For GaSb (zinc blende), I searched for the uniaxial strain along z that brings the shortest interatomic distance to 2.637 Å ± 0.002 Å. All runs used PBEsol in the unnamed plane-wave code. Only the settings -3, -1, -0.5, 0, +0.5 and +1.5 % are open to me for calculations.

The first run, at 0 %, gave 2.646 Å. The value so far is too high. Since stretching a crystal usually moves its atoms apart, I moved to −1 %, which gave 2.638 Å. The result lies within the tolerance of the target, so no further runs are needed.